The minimum direct gap of 9 crystals of two elements is to be calculated with LDA+SOC in FLEUR, one candidate at a time, until one meets 1.447 eV within 0.050 eV. Before these calculations, the structures had been relaxed with PBE+D3(BJ).

The table below gives the known mean atomic mass of each candidate.

| candidate | structure | mean atomic mass (u) |
|---|---|---|
| SnSe2 | CdI2 type | 92.2 |
| Bi2Te3 | R-3m | 160.2 |
| ZrS2 | CdI2 type | 51.8 |
| HfS2 | CdI2 type | 80.9 |
| WSe2 | P6_3/mmc | 113.9 |
| Bi2Se3 | R-3m | 131.0 |
| MoS2 | P6_3/mmc | 53.4 |
| SnS2 | CdI2 type | 60.9 |
| MoSe2 | P6_3/mmc | 84.6 |

Among crystals of two elements, a higher mean atomic mass has mostly gone with a smaller minimum direct gap in earlier results, which helped direct the search.

The first candidate is Bi2Te3, whose minimum direct gap comes out as 0.177 eV.

Since the result lies below the target, we turn to a crystal with a lower mean atomic mass, namely HfS2 (80.9 u), which yields 1.567 eV.

From the last two results, a linear estimate suggests a mean atomic mass of about 87.7 u. Among the remaining crystals, MoSe2 (84.6 u) lies nearest and gives 1.416 eV.

The search thus ends with this crystal as the one that was sought.